We want the density of Al2AsP (Cm) to come to 3.07 g/cm³, give or take 0.01 g/cm³, by changing the biaxial strain in the (001) plane. Each run is a calculation with PET-OMat-S in UPET 0.3.1. Only the following settings are available for runs: -1.6, -0.8, 0, +0.8 and +1.6 %.

Starting at 0 %, we find 3.00 g/cm³.

At this stage the value is too low. Physics helps with the next step: stretching a crystal usually lowers its density. We therefore choose -1.6 %, which gives 3.07 g/cm³.

The value falls within the tolerance, so no further runs are needed. In all, the search took two runs.